## Finding a match in electron affinity among films that contain sulfur

I wanted one of 16 films that contain sulfur with an electron affinity of 3.75 eV, within 0.08 eV. The candidates were calculated one by one with PBE in Quantum ESPRESSO 7.5. Earlier calculations give the following band gap for the candidates:

```
candidate,crystal structure,film,band gap (eV)
Zn3HgS4(010),Cm,7.9 Å,1.898
Cd3Se2S(110),–,"13 Å, S at the surface",1.053
PbSO3(010),P2_1/m,10.8 Å,3.099
In2TeS(100),Pmn2_1,4.3 Å,1.127
CuSbS2(010),Pnma,7.7 Å,0.736
BaCSNCl(010),P2_1/m,7.0 Å,3.800
BiS2(001),C2/m,22.0 Å,1.178
Ge4Se5S3(100),C2,5.1 Å,1.289
Sn2SeS(100),Pmn2_1,6.2 Å,0.821
Zn4SeS3(010),Cm,9.8 Å,2.163
Zn4CdS5(100),I-4m2,7.8 Å,2.042
Ba4In2Te2S5(100),P4/mbm,12.7 Å,2.062
PbSnS2(110),Pmc2_1,5.9 Å,1.174
TaTlS3(010),Pnma,5.3 Å,1.328
HgS(10-10),P6_3mc,11.0 Å,0.406
Pb6SeS5(10-10),P-3m1,11.1 Å,0.869
```

For films that contain sulfur, earlier results suggest that those with a larger band gap mostly have a smaller electron affinity. That helps narrow down which candidate to try. I started with Ge4Se5S3(100), which gives 4.40 eV. That's too high, so next is a crystal with a larger band gap: Zn4CdS5(100), at 2.042 eV. It gives 3.91 eV. Drawing a straight line through the previous two points, the target should be near a band gap of 2.288 eV. The nearest remaining candidate is Zn4SeS3(010), at 2.163 eV, which gives 3.79 eV. This one meets the target of 3.75 eV, so the search ends here after three runs.